A series of HSE06 calculations in VASP was undertaken to establish the pressure at which the mean nearest-neighbour distance of TiTaMoC3 (P3m1) lies within 0.0020 Å of 2.1618 Å. Calculations can be carried out only at the following settings: 0, 4, 8, 12 and 16 GPa.

The initial run was made at 8 GPa and produced 2.1530 Å. The value obtained so far is too low. Since pressure usually brings the atoms closer together, the next run was made at 0 GPa, which gives 2.1700 Å. On a straight-line estimate through the last two results, the target lies at about 3.9 GPa. The next run was therefore made at 4 GPa, the nearest possible setting, and gave 2.1614 Å. The result is within the tolerance, so no further runs are required.